The task is to find the biaxial strain in the (0001) plane that gives ScFeBi2O6 (R3) an in-plane stress of −0.98 GPa. The result may differ from the target by 0.20 GPa. Each run uses CHGNet 0.3.0 in the chgnet package. Calculations are available only at -1, -0.5, +0.5 and +1 %.

A first calculation at −1 % yields −1.93 GPa. The last value was too low. It is known that more stretching needs more tensile stress. We therefore try −0.5 %. With this setting the result is −0.98 GPa. This is within the tolerance of the target. The search stops here.